This search determines the biaxial strain in the (0001) plane that brings the minimum direct gap of LaLuO3 (P3m1) to 4.978 eV, within 0.005 eV. Calculations use HSE03 and are performed in VASP. Structural relaxation was performed separately, with PBEsol. Runs are available only at the following settings: 0, +1, +2 and +3 %.

At +1 %, the calculated value is 5.035 eV. Result too high. To establish the direction, the next run is at +3 %: 4.979 eV. This is within the tolerance, and the search ends.